We looked for the biaxial strain in the (001) plane that brings the density of Zn2SiGeN4 (P2_1) to 5.419 g/cm³, with a tolerance of 0.020 g/cm³, using MACE-MPA-0 in MACE. Our choice was restricted to the settings we could actually run, which were -3, -1.5, 0, +1.5 and +3 %.

The run at 0 % comes out at 5.315 g/cm³.

So far the value is too low. We know that stretching a crystal usually lowers its density, so the next step was -1.5 %, which gave 5.415 g/cm³. That is within the tolerance, so the search stops here.